## Finding the biaxial strain in the (0001) plane that gives C (R-3m) its target maximum zone-centre phonon frequency without LO shift

We want the biaxial strain in the (0001) plane at which the maximum zone-centre phonon frequency without LO shift of C (R-3m) comes to 1602.39 cm⁻¹, give or take 7.00 cm⁻¹. Calculations with rev-vdW-DF2 in VASP should tell us. We can run the calculations at -0.75, 0, +0.75 and +1.5 % and at no other settings.

First up is 0 %, giving 1552.85 cm⁻¹.

Since the result is too low and a single run gives no direction, we add a run at -0.75 %, which gives 1597.89 cm⁻¹. That is inside the tolerance, so the search stops here after two runs.